Aim: find which of 9 point defects in crystals that contain arsenic has a change in volume per atom of -1.0 %, within 0.1 %. The change in volume per atom is calculated with PBEsol in GPAW, one candidate at a time.

Known values of distance to the site's neighbours from earlier calculations are given in the table for each candidate.

| candidate | crystal structure | defect | mean distance to neighbours (Å) |
|---|---|---|---|
| In3Sb2As | P3m1 | Pb-doped, cell of 24 atoms | 2.87 |
| NbAs | I4_1md | 25% Mo | 2.58 |
| AlInAs2 | P-4m2 | Se-doped, cell of 32 atoms | 2.64 |
| GaAlAs2 | Cm | Ge-doped, −0.8% biaxial strain in the (100) plane, cell of 32 atoms | 2.44 |
| NaLiFe2As2 | P4mm | P-doped, cell of 24 atoms | 2.19 |
| Ta3Nb2VAs3P3 | C2 | 16.7% Ge | 2.59 |
| TaNbAs2 | Imm2 | 20% Ti, +0.5% biaxial strain in the (001) plane | 2.59 |
| BeGeAsP | R3m | 25% S | 2.23 |
| B6AsP5 | Cm | S-doped, cell of 24 atoms | 1.99 |

Earlier data on point defects in crystals that contain arsenic: distance to the site's neighbours and change in volume per atom mostly rise together. So a larger distance to the site's neighbours points to a larger change in volume per atom. This guides the selection.

Start with Ge-doped GaAlAs2. The run gives 0.5 %.

Too high. So the next candidate has a smaller distance to the site's neighbours. This is P-doped NaLiFe2As2, at 2.19 Å. Result: -1.3 %.

A straight line through the last two results puts the target at a distance to the site's neighbours of about 2.23 Å. Closest among those left is BeGeAsP with 25% S (2.23 Å), which gives -1.0 %.

This is the crystal we were looking for. No further candidate is needed.